Calculations with PBE+D3 in SIESTA 5.4.2 were used to find the biaxial strain in the (010) plane that brought the volume per atom of Mg2SiGeN4 (Pc) to 11.37 Å³, within 0.02 Å³. Only the settings -0.75, 0, +0.75 and +1.5 % were available for runs.

First run at 0 %: 11.48 Å³. So far the result was too high. It is known that stretching a crystal usually gives it more volume. On that basis -0.75 % was chosen next. It gave 11.37 Å³. The result lay within the tolerance, so the search stopped there.